Calculations with LDA in CP2K 2026.2 are used to determine the pressure at which the maximum zone-centre phonon frequency without LO shift of Si5Ge (Imm2) equals 510.6 cm⁻¹, within 2.0 cm⁻¹. The settings at which a calculation may be performed are restricted to 0, 2, 4, 6 and 8 GPa.

First, the calculation is carried out at 6 GPa. The result is 543.0 cm⁻¹. The value exceeds the target, but one run does not show which way to go. A further run at 4 GPa is made, and 532.7 cm⁻¹ is obtained. A straight line through the last two runs reaches the target at about -0.3 GPa. The nearest available setting is 0 GPa, which gives 510.5 cm⁻¹. Since this lies within the tolerance, no further run is needed.

The table below lists the runs described above, in the order in which they were performed.

| pressure (GPa) | max. phonon at Γ, no LO shift (cm⁻¹) |
|---|---|
| 6 | 543.0 |
| 4 | 532.7 |
| 0 | 510.5 |